### Finding the biaxial strain in the (001) plane at which Zr2HfTiO8 (Immm) reaches a given volume per atom

We want to find the biaxial strain in the (001) plane that brings the volume per atom of Zr2HfTiO8 (Immm) to 12.4 Å³, with a tolerance of 0.1 Å³, using PET-MAD-S 1.6+D3(BJ) calculations in UPET. We are restricted to the settings -1.6, -0.8, 0, +0.8 and +1.6 %, and no other runs can be performed.

We begin at 0 % and obtain 12.1 Å³. At this stage the value is too low. It is known that stretching a crystal usually gives it more volume, and so the setting +1.6 % should bring the value closer to the target. The run gives 12.4 Å³. Since this is close enough to the target of 12.4 Å³, no further runs are needed.